Selecting from crystals that contain vanadium by density of states at the Fermi level

For 13 crystals that contain vanadium, LDA calculations in the unnamed plane-wave code determine the density of states at the Fermi level one crystal at a time until one matches 0.821 states/eV per atom within 0.030 states/eV per atom.

Each candidate already has a volume per atom from earlier calculations. The table collects these values.

| candidate | volume per atom (Å³) |
|---|---|
| TiVPb2Se6 (Pmm2) | 24.65 |
| VC (WC type) | 8.81 |
| VNiCu (Imm2) | 10.99 |
| TiVPb2S6 (Pmm2) | 21.18 |
| VC (P6_3/mmc) | 10.05 |
| VN (rock salt) | 8.25 |
| VH (rock salt) | 7.24 |
| VB (rock salt) | 9.32 |
| TiVPb2O6 (Pmm2) | 11.39 |
| VSi (rock salt) | 13.75 |
| VC (NiAs type) | 8.94 |
| VC (rock salt) | 8.54 |
| VO (rock salt) | 8.52 |

Earlier results for crystals that contain vanadium show that those with a larger volume per atom mostly have a lower density of states at the Fermi level. This guides the choice among the candidates.

For TiVPb2S6, the first candidate, the calculation yields 0.324 states/eV per atom. That is too low, so the next candidate has a smaller volume per atom: TiVPb2O6, at 11.39 Å³. It gives 0.288 states/eV per atom. The rule of thumb fails for TiVPb2O6, whose result moves away from the target. Other factors besides the volume per atom matter. Since the value is too low, we move to a smaller volume per atom and calculate VH (7.24 Å³), which yields 0.793 states/eV per atom. That matches the target of 0.821 states/eV per atom within the tolerance, and the search ends after three runs.